Thickness of a film with (101) faces required for a given net spin moment per atom of MnAl (P4/mmm)

Calculations with PBEsol, carried out in VASP 6.6.1, are used to find the thickness of a film with (101) faces that brings the net spin moment per atom of MnAl (P4/mmm) to 1.191 μB, within 0.002 μB. The data cover the settings 6.4, 8.5, 10.7 and 12.8 Å and no others.

A first calculation at 8.5 Å returns 1.216 μB.

This is too high. A single run does not show which way to go, so a second run is made at 10.7 Å. It gives 1.195 μB.

Moving further in the same direction, to 12.8 Å, gives 1.191 μB.

With that, the result lies within the tolerance, and the search stops after three runs.

For reference, the runs appear here in the order in which they were made.

\begin{tabular}{lr}
\hline
thickness (Å) & net moment per atom (μB) \\
\hline
8.5 & 1.216 \\
10.7 & 1.195 \\
12.8 & 1.191 \\
\hline
\end{tabular}